# Locating a wanted minimum direct gap among crystals of four elements

Among 15 crystals of four elements, which one has a minimum direct gap of 2.09 eV to within 0.09 eV? I find out by calculating candidates one by one with LDA, in CP2K. The structures used here had been relaxed beforehand with PBE, not with the method of the calculations themselves. I list the candidates with their mean atomic mass, which is known in advance.

```
candidate          mean atomic mass (u)
Cd4B3SbO10 (Cm)                    42.4
CsYTi2O6 (P4/mmm)                  41.4
Y2AlIn2N5 (Imm2)                   50.4
ScAlGa4N6 (P3m1)                   36.2
Zn4CdSnO6 (Cm)                     49.1
Mg2CdAsP (P3m1)                    53.4
Al3Ga2InSb6 (C2)                   88.8
ScPb2BiO6 (Fm-3m)                  76.4
La2TiPbO6 (R-3)                    62.9
Al3Ga3In2N8 (Cm)                   39.5
Sc4Ga3BN8 (Pm)                     32.0
ScGa2BP4 (Pm)                      39.9
YAl2BN4 (P3m1)                     26.2
Sc4Se2SO3 (C2)                     41.8
NaYZr2O6 (Amm2)                    39.0
```

The choice is guided by a trend seen earlier for crystals of four elements. Where the mean atomic mass is higher, the minimum direct gap is mostly smaller. The first candidate is CsYTi2O6, and its minimum direct gap comes out as 1.61 eV. Since the result lies below the target, I choose a candidate with a lower mean atomic mass. It is Sc4Ga3BN8 (32.0 u), and the result is 2.28 eV. From the last two results, a straight line points to a mean atomic mass of about 34.7 u. I take ScAlGa4N6, whose mean atomic mass of 36.2 u is the closest remaining, and get 2.15 eV. This crystal fits 2.09 eV, and it ends the search after three runs.